Searching among crystals that contain germanium for a given transverse speed of sound

Calculations with SevenNet-0+D3(BJ) in SevenNet are used to find which of 10 crystals that contain germanium has a transverse speed of sound of 1.52 km/s, within 0.09 km/s. They are made for one candidate at a time. The following table gives, for each candidate, the mean nearest-neighbour distance obtained in earlier calculations.

```
candidate,mean nearest-neighbour distance (Å)
Li2SiGeO5 (Cc),1.7168
MgCdGe2O6 (R3),1.9359
Cd2SiGeO6 (R3),1.9026
Li4Si3GeO10 (P1),1.7020
In4Si3GeO14 (R-3m),1.8887
ZrPdGe (half-Heusler),2.6438
Ga4GeSb2Te (Fmm2),2.5438
ZrHfTiGeO8 (I-4),1.8763
HfPdGe (half-Heusler),2.6269
SiGe3N4O2 (P1),1.7391
```

In earlier results for crystals that contain germanium, the crystals whose mean nearest-neighbour distance is larger mostly have a transverse speed of sound that is lower. This trend guides the choice.

First we calculate Cd2SiGeO6, which gives 2.83 km/s. The result lies above the target. We therefore turn to a crystal with a larger mean nearest-neighbour distance, namely Ga4GeSb2Te (2.5438 Å), and obtain 1.58 km/s. This crystal satisfies the search, which ends here after two runs.